We want the in-plane stress of Ga4In4Se7S (P3m1) to be 1.240 GPa, within 0.100 GPa. The question is which biaxial strain in the (0001) plane gives this. Calculations with PBE+D3(BJ) in GPAW 26.7.0 answer it. The allowed settings are -1.5, -0.75, +0.75 and +1.5 %. We cannot run a calculation at any other setting.

We start at +0.75 %. The result is 0.672 GPa.

We have a value that is too low. It is known that more stretching needs more tensile stress. This points to +1.5 % as the next setting. That run gives 1.304 GPa.

This is within the tolerance, so the search ends.